Finding the biaxial strain in the (11-20) plane that gives a target mean nearest-neighbour distance for Cd4Hg2Se5S (P3m1)

Calculations with PET-OMAD-S in UPET 0.3.1 were used to find the biaxial strain in the (11-20) plane at which the mean nearest-neighbour distance of Cd4Hg2Se5S (P3m1) is 2.622 Å, within 0.001 Å. There are no runs outside -0.8, 0, +0.8 and +1.6 %, so intermediate settings cannot be checked.

A first run at 0 % yields 2.613 Å. The value so far is too low. Since stretching a crystal usually moves its atoms apart, the next setting to try is +0.8 %, which gives 2.618 Å. A straight-line estimate through the last two runs gives about +1.44 %. Running the nearest setting, +1.6 %, yields 2.624 Å. The target of 2.622 Å falls between the results for +0.8 % and +1.6 %, which are adjacent settings, and both miss it by more than the tolerance. Best available: +1.6 %, giving 2.624 Å. A straight line between the two reaches the target near +1.33 %.

For reference, here are the runs in the sequence they were done.

```
strain (%)  mean nearest-neighbour distance (Å)
0                                         2.613
0.8                                       2.618
1.6                                       2.624
```